Using LDA in VASP, I looked for the thickness of a film with (100) faces that brings the electron affinity of Mg3Zn2O5 (C2/m) to 4.192 eV, to within 0.008 eV. I should say that runs are possible at 4.3, 8.6, 12.8 and 17.1 Å and at nothing in between.

I started at 8.6 Å, which gave 4.349 eV.

This is above the target, but a single run doesn't show which way to move. A second run at 4.3 Å gave 4.354 eV.

The result moved away from the target, so I went to the other side, to 12.8 Å, which gave 4.219 eV.

That step went the right way but not far enough, so the next run was at 17.1 Å, further on. It gave 4.194 eV.

That meets the target within the tolerance, so there was no need to go further. In all, the search used four runs.